The target is an ionisation energy of 4.22 eV, within 0.10 eV, among 9 films that contain oxygen. Each candidate is calculated separately with r2SCAN+D3(BJ)-ATM in the unnamed plane-wave code. Relaxation of the structures was done separately, with r2SCAN.

Known values of band gap from earlier calculations:

<table>
<tr><th>candidate</th><th>crystal structure</th><th>film</th><th>band gap (eV)</th></tr>
<tr><td>KNa2AsO4(100)</td><td>I-42m</td><td>11.5 Å</td><td>3.963</td></tr>
<tr><td>AlInCu2O4(10-10)</td><td>P-3m1</td><td>5.3 Å</td><td>0.875</td></tr>
<tr><td>TiO2(11-20)</td><td>P6_222</td><td>9.5 Å</td><td>3.398</td></tr>
<tr><td>ScIn2Cu3O6(010)</td><td>C2/m</td><td>14.8 Å</td><td>0.842</td></tr>
<tr><td>ZrHf3O8(100)</td><td>Cmmm</td><td>10.3 Å</td><td>3.057</td></tr>
<tr><td>LaYO3(10-10)</td><td>R32</td><td>5.2 Å</td><td>2.705</td></tr>
<tr><td>LiNbO2(11-20)</td><td>P6_3/mmc</td><td>5.7 Å</td><td>0.204</td></tr>
<tr><td>MgZn4O5(110)</td><td>I4/mmm</td><td>4.3 Å</td><td>1.616</td></tr>
<tr><td>LiNbO3(001)</td><td>C2/c</td><td>4.9 Å</td><td>3.430</td></tr>
</table>

In earlier results for films that contain oxygen, band gap and ionisation energy mostly rise together, a larger band gap coming with a higher ionisation energy. The next candidate is chosen accordingly.

For AlInCu2O4(10-10), the first candidate, the ionisation energy is 4.95 eV.

This is more than the target, which points toward a smaller band gap. LiNbO2(11-20), with 0.204 eV, gives 2.78 eV.

Linear estimate from the last two results: a band gap of about 0.649 eV. Next is ScIn2Cu3O6(010), nearest at 0.842 eV, giving 4.28 eV.

That meets the target of 4.22 eV, and the search stops after three runs.